Choice of share of Ag replaced by In for a target distance to the site's neighbours of Ag2Au (CdI2 type)

The distance to the site's neighbours of Ag2Au (CdI2 type) should reach 3.037 Å, within 0.005 Å. The share of Ag replaced by In needed for this is found by PBE calculations in VASP 6.6.1. Results can be obtained for 0, 5.56, 12.5 and 25 %, but not for intermediate or other settings.

At 5.56 %, the first run yields 2.959 Å. Too low, and the direction is not yet known. A probe at 25 % gives 3.038 Å. This satisfies the target within tolerance, and the search ends. Exactly 3.037 Å corresponds, by interpolation, to about 24.75 %.